**A worked search: effective electron mass across crystals that contain carbon**

We have 9 crystals that contain carbon and want one whose effective electron mass is 0.284 mₑ, give or take 0.020 mₑ. The effective electron mass is calculated with GPAW at the SCAN level, one crystal at a time. Earlier calculations give the band gap for every candidate, as shown here.

```
candidate    structure  band gap (eV)
SnC        zinc blende            0.9
SiC        zinc blende            1.7
SiC           wurtzite            2.7
KAsCO              R3m            3.2
CO2           P4_12_12            7.5
CaC2            I4/mmm            1.6
GeC        zinc blende            1.9
GeC3O8              C2            4.9
KCNO               R3m            4.9
```

In earlier results for crystals that contain carbon, the band gap and the effective electron mass mostly rise together, with a larger band gap going with a larger effective electron mass. This tells us which candidate to pick. First, KAsCO: the calculation gives 0.690 mₑ. We are above the target, so we go to SnC, whose band gap is smaller at 0.9 eV. This gives 0.081 mₑ. The last two results define a straight line that reaches the target at a band gap of about 1.7 eV. SiC (zinc blende), with 1.7 eV, is the closest of the remaining crystals, and it gives 0.289 mₑ. That falls within the tolerance, so the search among the crystals is complete.